**Selecting by Debye temperature among crystals of space group P4/mmm**

The task is to identify, from 12 crystals of space group P4/mmm, a crystal whose Debye temperature equals 803 K within 8 K. I proceed candidate by candidate, calculating the Debye temperature with rigid-ion Morse in LAMMPS 22 Jul 2025. I begin with the mean nearest-neighbour distance of the candidates, known from earlier calculations and given in the table below.

\begin{tabular}{lr}
\hline
candidate & mean nearest-neighbour distance (Å) \\
\hline
Ca2TiSiO6 & 1.993 \\
BaCaSn2O6 & 2.191 \\
Sr3Zr2SnO9 & 2.225 \\
Mg2ZrTiO6 & 2.092 \\
SrZnO2 & 2.406 \\
BaSrZr2O6 & 2.257 \\
Ba2GeSnO6 & 2.129 \\
BaCaZr2O6 & 2.244 \\
BaSrTi2O6 & 2.143 \\
SrCaGe2O6 & 2.041 \\
Ca2ZrTiO6 & 2.114 \\
Ba3Ti2SnO9 & 2.168 \\
\hline
\end{tabular}

Among crystals of space group P4/mmm, a larger mean nearest-neighbour distance has mostly gone together with a lower Debye temperature in earlier results, and I let this guide my choice.

A first calculation, for Sr3Zr2SnO9, gives 577 K.

Since the value falls short of the target, the next candidate should have a smaller mean nearest-neighbour distance. I chose Ca2TiSiO6 (1.993 Å) and obtained 800 K.

That matches the target of 803 K, and the search among the crystals is complete.